**Tuning the density of states near the Fermi level of TiP (P6_3/mmc) by thickness of a film with (11-20) faces**

TiP (P6_3/mmc): which thickness of a film with (11-20) faces gives a density of states near the Fermi level of 0.57 states/eV per atom, to within 0.01 states/eV per atom? Calculations with LDA in CP2K should answer this. These calculations use geometries relaxed earlier with PBEsol. Possible settings for the runs: 3.5, 5.2, 6.9 and 8.6 Å only.

Run 1, at 6.9 Å, gives 0.68 states/eV per atom.

That is above the target. With only one point the direction is unclear, so a second run at 8.6 Å, giving 0.69 states/eV per atom.

Reversed direction after a step the wrong way. The run at 3.5 Å gives 0.58 states/eV per atom.

That meets the target of 0.57 states/eV per atom within tolerance. No further runs needed.